Using PBE in Quantum ESPRESSO, we calculate the formation energy of 10 crystals that contain molybdenum one by one until one reaches -0.17 eV/atom, within 0.02 eV/atom. The table below lists each candidate with its mean atomic mass, which is known in advance.

```
candidate	mean atomic mass (u)
NbMoAs4 (C2/m)	81.4
Mo6C5 (C2/m)	57.8
Hf2TiMoSi8 (P2)	60.5
TiTaMo2 (Heusler)	105.2
NbMo3N4 (P-3m1)	54.6
Sr2TiMoO6 (I4/m)	41.5
TiMo3CN (Imm2)	60.3
Nb3MoCN3 (Pmm2)	53.6
Li2Cu2MoS4 (I-42m)	40.6
WMoSi4 (P2_1/m)	65.4
```

Within crystals that contain molybdenum, the formation energy has mostly been higher where the mean atomic mass is higher, according to earlier results. This rule, limited to crystals that contain molybdenum, steers the choice of candidates.

We begin with Li2Cu2MoS4. Its formation energy comes out as -0.53 eV/atom.

That is too low, so the next candidate has a higher mean atomic mass: Nb3MoCN3, with 53.6 u. It gives -0.72 eV/atom.

The rule of thumb fails for Nb3MoCN3, whose result lies further from the target. Something besides the mean atomic mass plays a part, and the search continues. Since the result lies below the target, we turn to a crystal with a higher mean atomic mass. This is WMoSi4, at 65.4 u, and it gives -0.42 eV/atom.

A linear estimate through the last two results gives a mean atomic mass of about 75.2 u. Next is NbMoAs4, with 81.4 u, the closest among the remaining candidates. The result is -0.17 eV/atom.

The search ends with NbMoAs4, whose value of -0.17 eV/atom meets the target of -0.17 eV/atom. It took four runs.